Among 11 antimony-doped crystals, which one has a substitution energy of 6.2 eV, within 0.3 eV? We calculate the substitution energy one candidate at a time with PET-OMat-S in UPET.

To start with, this is the change in volume per atom of each candidate from earlier calculations:

| candidate | crystal structure | defect | change in volume (%) |
|---|---|---|---|
| PtBi | NiAs type | Sb-doped, cell of 32 atoms | -0.6 |
| ScAuSn | half-Heusler | Sb-doped, cell of 24 atoms | 0.3 |
| MgHgTeSe | R3m | Sb-doped, cell of 32 atoms | -0.3 |
| Ba4Bi3 | I-43d | Sb-doped, cell of 28 atoms | -0.4 |
| SiGeSn2 | R3m | Sb-doped, cell of 28 atoms | 0.4 |
| LiInSi2O6 | C2/c | Sb-doped, cell of 40 atoms | 2.6 |
| SrTe | rock salt | Sb-doped, cell of 32 atoms | -0.1 |
| Zr3SiO8 | Cmmm | Sb-doped, cell of 24 atoms | 0.6 |
| AlInHgSe2S2 | C2 | Sb-doped, cell of 35 atoms | 0.6 |
| HfGe5N8 | I-4 | Sb-doped, cell of 28 atoms | 2.5 |
| SiO2 | P4_12_12 | Sb-doped, cell of 24 atoms | 6.6 |

Among earlier results for antimony-doped crystals, those with a larger change in volume per atom mostly have a higher substitution energy, so that is what guides the choice here.

We start with Sb-doped PtBi, and its substitution energy comes out as -0.3 eV.

The value is too low. The next choice is therefore Sb-doped HfGe5N8, which has a larger change in volume per atom of 2.5 %, and its result is 2.0 eV.

We're below the target, so we pick Sb-doped SiO2, whose change in volume per atom of 6.6 % is larger. That gives 6.0 eV.

That settles it: this crystal is the one we were looking for.